This search covers 14 crystals that contain antimony. The target minimum direct gap is 0.71 eV, with a tolerance of 0.10 eV. One candidate at a time is calculated with r2SCAN, using GPAW 26.7.0. For each candidate, earlier calculations provide the formation energy. The table collects these values.

```
candidate       structure  formation energy (eV/atom)
K2AgSbS4             Fddd                      -0.761
Al2GaSbAs2          I-4m2                      -0.423
Ga4SbAs3             Pmm2                      -0.382
TaFeSb       half-Heusler                      -0.196
AlIn2SbP2            Imm2                      -0.355
Mg2SbBr              R-3m                      -0.835
CuSbF4               R-3m                      -1.783
Al2In3Sb5            Imm2                      -0.257
AlSb             wurtzite                      -0.272
AlGa2In3Sb6            Cm                      -0.235
Li3Sb               Fm-3m                      -0.725
Cs2NaSbCl6          Fm-3m                      -1.804
CsLi2Sb           Heusler                      -0.444
AlGa6InSb8          F-43m                      -0.239
```

For crystals that contain antimony, earlier results link formation energy and minimum direct gap. When the formation energy is higher, the minimum direct gap is mostly smaller. This guides the search. The search begins with AlGa6InSb8, which gives 0.40 eV. This result is too low. A crystal with a lower formation energy is tried next. That is Al2GaSbAs2, with a formation energy of -0.423 eV/atom. It gives 1.42 eV. The last two results define a straight line. That line reaches the target at a formation energy of about -0.295 eV/atom. Of the candidates left, AlSb is nearest (-0.272 eV/atom). It yields 1.42 eV. This is above the target. A higher formation energy should help. Al2In3Sb5 has a formation energy of -0.257 eV/atom, and its result is 0.70 eV. The result lies within the tolerance. So this is the crystal sought.